## Which pressure gives the wanted mean nearest-neighbour distance for NaScHf2O6 (Pmm2)

This search looks for the pressure that gives NaScHf2O6 (Pmm2) a mean nearest-neighbour distance of 2.071 Å. The tolerance is 0.001 Å. Each run uses PET-MAD-S 1.6 in UPET 0.3.1. Settings are fixed in advance. They are 0, 1.5, 3 and 4.5 GPa, and runs are possible at these only.

The search starts at 1.5 GPa. The result is 2.073 Å. The value so far is too high. It is known that pressure usually brings the atoms closer together. The next setting is therefore 3 GPa. It gives 2.070 Å. This lies within the tolerance. The search took two runs. Interpolated between the runs, the value would be exactly 2.071 Å at about 2.50 GPa.